We want the volume per atom of SnO2 (rutile) to be 12.27 Å³, within 0.02 Å³. The question is which uniaxial strain along z gives this. Calculations with PBE in the unnamed plane-wave code answer it. Only the following settings can be computed: -3, -2.4, -1.8, -1.2, -0.6 and 0 %.

The first setting is −0.6 %. The value there is 12.50 Å³. We have a value that is too high. It is known that stretching a crystal usually gives it more volume. This points to −2.4 % as the next setting. That run gives 12.28 Å³. This meets the target of 12.27 Å³ within the tolerance. The search took two runs.